The lattice parameter a of Na2Se (antifluorite) is to be brought to 6.7424 Å, within 0.0100 Å, by adjusting the pressure. Each run is a MACE-MPA-0 calculation in MACE. Runs can be performed only at 0, 0.5, 1 and 2 GPa.

Starting at 0 GPa, one obtains 6.8434 Å. The last value was too high, and pressure usually shortens the lattice parameters. Accordingly, 1 GPa is tried next and yields 6.7697 Å. The change was in the right direction but too small, and 2 GPa, further along, is tried next, giving 6.7000 Å. No available setting meets the target. Settings 1 GPa and 2 GPa are adjacent and bracket 6.7424 Å, yet both miss it by more than the tolerance. The nearer result, 6.7697 Å, comes from 1 GPa, and a straight line between the two results crosses the target at roughly 1.39 GPa.

For reference, the runs are set out below in the order in which they were made.

```
pressure (GPa)	a (Å)
0	6.8434
1	6.7697
2	6.7000
```